Here the candidates are 11 crystals of space group R-3m, and the target is a minimum direct gap of 2.222 eV within 0.100 eV. We compute it with PBE in GPAW for one crystal at a time.

The formation energy of every candidate is already known from previous calculations. The values are collected here:

| candidate | formation energy (eV/atom) |
|---|---|
| ScAlN2 | -1.47 |
| Cs2ClF | -2.30 |
| Cs2BrF | -2.22 |
| K4CdP2 | -0.38 |
| MgZnSe2 | -0.80 |
| NaInBr4 | -0.97 |
| Sn4BiSb3O14 | -1.37 |
| Na5AuSb2 | -0.45 |
| Cs4NbTlBr12 | -1.36 |
| Na2Sn2O3 | -1.35 |
| Cs2IF | -2.08 |

For crystals of space group R-3m, earlier results suggest a simple rule: a higher formation energy usually means a smaller minimum direct gap. We let this rule steer the search. Starting with ScAlN2, we find a minimum direct gap of 2.565 eV. That is too high, so the next candidate has a higher formation energy: Na2Sn2O3, with -1.35 eV/atom. It gives 1.544 eV. Drawing a straight line through the last two results, we expect the target at a formation energy of roughly -1.43 eV/atom. We take Sn4BiSb3O14 (-1.37 eV/atom) and obtain 2.210 eV. This is the crystal that meets the target of 2.222 eV, so the search is complete.